Screening crystals of space group P3m1 that contain sulfur for a given formation energy

Which of the 10 crystals of space group P3m1 that contain sulfur has a formation energy of −0.607 eV/atom, to within 0.060 eV/atom? Calculations with SCAN in VASP answer this, taking one candidate at a time.

The following table gives the known mean atomic mass of all candidates.

```
candidate  mean atomic mass (u)
Hg4SeS3                   122.2
Pb2TeS                    143.5
HfSnSO                     86.3
HfTiSO                     68.6
Hg4Se3S                   133.9
Cd2TeS                     96.1
Cd4Se3S                    89.8
Mg2TeS                     52.1
Zn2TeS                     72.6
Hg2TeS                    140.2
```

Among crystals of space group P3m1 that contain sulfur, a higher mean atomic mass has in earlier results mostly gone with a higher formation energy. The choice of candidates follows this rule.

Calculation begins with Hg4SeS3, which gives −0.166 eV/atom.

Since the value lies above the target, Cd2TeS is chosen for its lower mean atomic mass of 96.1 u. It yields −0.576 eV/atom.

This is the crystal sought. The search is complete after two runs.